### Selection from crystals that contain indium for a given band gap

Goal: among 14 crystals that contain indium, one with a band gap of 2.59 eV, within 0.10 eV. Candidates run one by one with HSEsol in VASP 6.6.1. Geometries come from an earlier relaxation with LDA.

Known mean atomic mass of the candidates:

```
candidate           mean atomic mass (u)
GaInSbAs (P3m1)                    95.31
ScInN2 (C2/m)                      46.95
Ga2In2Te3Se (Fmm2)                103.86
ZrHfIn4Si2O14 (Cm)                 45.87
ZnIn2Se2S2 (Cmm2)                  73.87
In4As3P (P-43m)                    89.38
InCuO2 (P6_3/mmc)                  52.59
GaInBiAs (P3m1)                   117.11
GaInAsN (P3m1)                     68.37
AlGaIn2Sb4 (R3m)                  101.67
InSb (zinc blende)                118.29
AlGaIn2As4 (R3m)                   78.25
GaIn3As4 (P-43m)                   89.23
In3Sb2As (I-4m2)                  110.48
```

For crystals that contain indium, earlier results link a higher mean atomic mass mostly to a smaller band gap, which guides the next choice. First candidate: InCuO2, band gap 1.80 eV. The result is too low, so ZrHfIn4Si2O14 follows, its mean atomic mass lower at 45.87 u. Result 4.55 eV. By a straight line through the last two points, the target lies near 50.66 u in mean atomic mass. ScInN2 (46.95 u) is nearest and gives 2.57 eV. That meets the target. The search ends with this crystal after three runs.